The aim is to find the biaxial strain in the (001) plane at which the volume per atom of Cu3Pd (Cu3Au type) reaches 12.840 Å³, to within 0.006 Å³. Calculations with CHGNet 0.3.0 in the chgnet package are used for this. No settings other than -0.8, 0, +0.8 and +1.6 % are available for calculation.

At 0 %, the first result is 12.796 Å³. Current value: too low. As stretching a crystal usually gives it more volume, the search turns to +0.8 %, which returns 12.825 Å³. Not yet far enough, so the search continues to +1.6 %, which gives 12.853 Å³. The target of 12.840 Å³ sits between the results for +0.8 % and +1.6 %, two neighbouring settings, and neither is close enough. +1.6 % gives the nearer value, 12.853 Å³. A linear fit between the two suggests about +1.23 %.

All runs described above are listed below in the order in which they were carried out.

```json
[
  {"strain (%)": 0, "volume per atom (Å³)": 12.796},
  {"strain (%)": 0.8, "volume per atom (Å³)": 12.825},
  {"strain (%)": 1.6, "volume per atom (Å³)": 12.853}
]
```